### Which pressure gives Al7NiPt2Ru4 (P4mm) the mean nearest-neighbour distance we want

What pressure puts the mean nearest-neighbour distance of Al7NiPt2Ru4 (P4mm) at 2.540 Å? Within 0.001 Å is good enough. We try settings one by one with r2SCAN in VASP. We can't pick any setting we like. We can run at 0, 2, 4 and 6 GPa, and only there.

Let's begin at 0 GPa. We get 2.552 Å.

Our value is too high. Because pressure usually brings the atoms closer together, the next step is 4 GPa. It gives 2.538 Å.

The target is caught between 0 GPa and 4 GPa. We go to 2 GPa, between the two, and get 2.545 Å.

Between 2 GPa and 4 GPa there is nothing else to try. The target 2.540 Å lies between them, yet both results miss the tolerance. We report 4 GPa, with 2.538 Å, as the closest. A straight line between the two suggests 3.4 GPa.

The table below lists every run so far, in order.

```
pressure (GPa)  mean nearest-neighbour distance (Å)
0                                             2.552
4                                             2.538
2                                             2.545
```